Which of 11 crystals of four elements has a band gap on the k-point mesh of 1.24 eV, within 0.10 eV? The band gap on the k-point mesh is calculated with PBE+U in VASP, one candidate at a time. Zero stands for any gap under 0.1 eV.

The candidates and their formation energies, as obtained in earlier calculations:

```
candidate,structure,formation energy (eV/atom)
BaLaCoO4,Aea2,-2.73
CrAg2OF4,Cmc2_1,-1.84
Na4CoSbO5,Cmcm,-1.54
RbZnCrF6,Imma,-2.95
Rb5GdMo4O16,P2/m,-2.41
Cr2Ag6GeF18,P321,-2.13
Rb3K3MnO4,P6_3mc,-1.38
Nb5VCr3O21,Cm,-2.60
BaBe2FeO4,P-62c,-2.65
CsVTlF6,Imma,-2.86
Mn6NiSnO12,Cm,-1.79
```

The formation energy serves as a guide here, since earlier results for crystals of four elements show that a higher formation energy mostly comes with a smaller band gap on the k-point mesh.

Starting with Cr2Ag6GeF18, the band gap on the k-point mesh comes out at 0.00 eV. The result is below the target. We move to a lower formation energy and take Nb5VCr3O21 (−2.60 eV/atom), which gives 0.00 eV. Too low, so next comes a crystal with a lower formation energy: RbZnCrF6, at −2.95 eV/atom. It gives 3.20 eV. A straight line through the last two results gives a target formation energy of about −2.74 eV/atom. BaLaCoO4, at −2.73 eV/atom, is the closest one left and yields 1.25 eV. The crystal fits the target 1.24 eV. The search is finished.